We are looking for a crystal among 13 single layers with an ionisation energy of 6.8 eV, give or take 0.1 eV. Each candidate is calculated in turn with PBE+D3(BJ) in PySCF 2.15.1.

We start from the band gap of the candidates, which earlier calculations have already provided.

```
candidate     band gap (eV)
Bi2Te3                  1.0
SnSeS                   0.9
Bi2Sb4Te6Se3            0.8
Bi2Sb2Te5Se             0.8
Sb2Te3                  0.8
InBiTeSe2               0.5
BiSb3Te4Se2             0.7
GaS                     2.6
Sn2Se3S                 0.8
Sb2TeSe2                0.8
InS                     1.8
SbBrO                   1.7
SnS2                    1.6
```

Among single layers, a larger band gap has mostly gone together with a higher ionisation energy in earlier results, which helps guide the choice here.

We start with InBiTeSe2, which gives 5.3 eV.

That is too low, so we pick a crystal with a larger band gap next: SnS2, whose band gap is 1.6 eV. It gives 6.8 eV.

This crystal meets the target of 6.8 eV within the tolerance, and the search ends.